Calculations with PBEsol in GPAW determine the pressure at which the lattice parameter b of Si2SnC (Pmm2) comes to 3.870 Å, within 0.003 Å. Settings other than 0, 2.5, 5 and 10 GPa are not available.

Starting at 0 GPa gives 3.921 Å. With the value too high and given that pressure usually shortens the lattice parameters, the next run uses 2.5 GPa. It gives 3.902 Å. A straight line through the last two runs reaches the target at about 6.7 GPa. The nearest available setting, 5 GPa, gives 3.886 Å.

The last step went the right way but not far enough, so the next run is at 10 GPa, further on. It gives 3.868 Å. The result is within the tolerance, so the search stops here, after four runs. Between the runs, interpolation gives 3.870 Å at about 9.44 GPa.